Which pressure gives Si3N4 (I-43d) a maximum zone-centre phonon frequency without LO shift of 987.29 cm⁻¹, within 4.00 cm⁻¹? Each run is a PBE calculation in VASP 6.6.1. The available settings are 0, 5, 10, 15 and 20 GPa, and no runs can be made at other values.

The first run, at 0 GPa, gives 906.41 cm⁻¹.

First run at an extreme setting: the value is too low. All remaining settings lie on one side of it. Next is 10 GPa, with a result of 950.00 cm⁻¹.

From a linear estimate, the target lies at about 18.6 GPa. Running the nearest setting, 20 GPa: 988.62 cm⁻¹.

This is within the tolerance, so the search ends.